The aim is to find, among 12 crystals that contain indium, one with a bulk modulus of 81.8 GPa (tolerance 4.0 GPa). Each candidate is calculated in turn with PBEsol in VASP 6.6.1.

Earlier calculations give the following formation energies for the candidates:

\begin{tabular}{lrr}
\hline
candidate & structure & formation energy (eV/atom) \\
\hline
AlIn2AsP2 & Cm & -0.288 \\
La3InO & Pm-3m & -1.505 \\
YInSi2O7 & C2 & -2.840 \\
ScInN2 & R3m & -0.868 \\
Ga3InP4 & P-4m2 & -0.335 \\
Al2In2Sb3As & Pmm2 & -0.115 \\
InCuAu2 & I4/mmm & -0.100 \\
In3BiO6 & R3 & -1.540 \\
InB3Sb4 & P-43m & 0.526 \\
Ga3InSb2P2 & Fmm2 & -0.158 \\
Al2In2Sb3As & Pm & -0.098 \\
In3Sb2P & P3m1 & -0.069 \\
\hline
\end{tabular}

Earlier results for crystals that contain indium show that those with a higher formation energy mostly have a lower bulk modulus. That guides the choice here.

InCuAu2 first: 138.4 GPa.

The result is too high. InB3Sb4, whose formation energy is 0.526 eV/atom and so higher, gives 79.3 GPa.

This crystal meets the target within the tolerance. Total: two runs.